The target is a volume per atom of 10.933 Å³ for B3AsO6 (C2). A deviation of up to 0.020 Å³ is acceptable. We change the strain along [001] under uniaxial stress and calculate with r2SCAN in VASP. Keep in mind that only a few settings are available. They are 0, +1, +2 and +3 %.

At +3 %, the first calculation yields 11.026 Å³. The current value is too high. Here the physics helps, since stretching a crystal usually gives it more volume. The next setting is therefore +1 %. It gives 10.817 Å³. Let us use a straight line through the last two results. It suggests about +2.1 %. The closest setting we can run is +2 %. The result there is 10.921 Å³. The result is close enough to the target of 10.933 Å³. We can stop the search now.